Question: at which biaxial strain in the (001) plane does the volume per atom of CoPt5Si2Ge (Pm) reach 13.955 Å³, within 0.020 Å³? Calculations with PBEsol in VASP answer it. Runs are available only at -1, 0, +1 and +2 %.

The search starts at 0 %. The result is 14.067 Å³. The value so far is too high. Since stretching a crystal usually gives it more volume, the next setting is -1 %. It gives 13.959 Å³. That is close enough to 13.955 Å³. Search done after two runs.